**A crystal with a chosen refractive index at 589 nm with excitons among crystals of four elements**

You wanted to know which of the 10 crystals of four elements has a refractive index at 589 nm with excitons of 2.277, within 0.020. Since the refractive index at 589 nm with excitons has to be calculated for one candidate at a time, I ran them one after another with HSE06+BSE in VASP. The geometries come from an earlier relaxation with HSE06, not from these calculations. The mean atomic mass was known beforehand for all candidates, and I have listed it in the table below.

```
candidate           mean atomic mass (u)
Ba2Al3InO8 (P3)                    42.74
Ba2TaAlO6 (Fm-3m)                  57.86
LaLuAl2O6 (P4/mmm)                 46.38
LiNb2AgO6 (R3)                     39.66
BaHf2PbO6 (Imm2)                   79.75
LiAgB2O4 (I-4)                     25.05
LaYSi2O7 (C2/c)                    36.00
ScTaPb2O6 (P2_1/c)                 73.63
Ba3Zr2PbO9 (P-3m1)                 63.04
Sc2InCu3O6 (C2/m)                  40.95
```

For crystals of four elements, earlier results show the mean atomic mass and refractive index at 589 nm with excitons mostly rise together: where the mean atomic mass is higher, the refractive index at 589 nm with excitons is mostly higher as well. That guided the choice. For LaYSi2O7, the first one I calculated, the result was 1.817. Since the result was below the target, I moved to Ba2TaAlO6, with a higher mean atomic mass of 57.86 u, and got 2.131. The last two results, joined by a straight line, point to a mean atomic mass of about 68.02 u. Among the remaining crystals Ba3Zr2PbO9 is closest, with 63.04 u, and it gave 2.268. That makes this crystal the one being looked for, and the search stops here.